Selecting a crystal by work function from films that contain germanium

Among 15 films that contain germanium, one with a work function of 3.475 eV, within 0.050 eV, was sought by calculating candidates in sequence with VASP and PBE. I list below the mean nearest-neighbour distance of the candidates, as known from earlier calculations.

```
candidate         crystal structure    film  mean nearest-neighbour distance (Å)
CoNiSiGe(001)                  P2_1   4.6 Å                                 2.35
Ni2SiGe(010)                 Pmn2_1  16.2 Å                                 2.33
NiGe(010)                      Pnma   6.9 Å                                 2.35
TiTa2Si4Ge2(001)               C222  13.4 Å                                 2.59
DyFe2Ge2(100)                I4/mmm   4.0 Å                                 2.49
PdPtGe2(010)                 Pmc2_1  12.5 Å                                 2.49
Pt2SiGe(010)                 P2_1/m   7.4 Å                                 2.42
MgNi2AgGe2(100)              Pmn2_1   6.1 Å                                 2.43
YTlGe(010)                     Cmcm  15.5 Å                                 2.97
NiPtSiGe(100)                Pmn2_1   5.3 Å                                 2.34
TiPtGe2(010)                 Pmc2_1   6.5 Å                                 2.53
CrGeTe2(10-10)                P-3m1   7.2 Å                                 2.80
CoIrSiGe(001)                  P2_1   4.8 Å                                 2.32
YPdGe(110)             half-Heusler  11.4 Å                                 2.68
NbIrGe(001)                    Pnma  14.9 Å                                 2.55
```

Earlier results show a tendency among films that contain germanium: a larger mean nearest-neighbour distance mostly goes with a smaller work function. This served as a guide for the choice.

A first calculation for CoNiSiGe(001) gave 4.523 eV.

The value was too high. YTlGe(010) has a larger mean nearest-neighbour distance (2.97 Å) and gave 3.491 eV.

That places the crystal within the tolerance, and the search among the candidates ended there.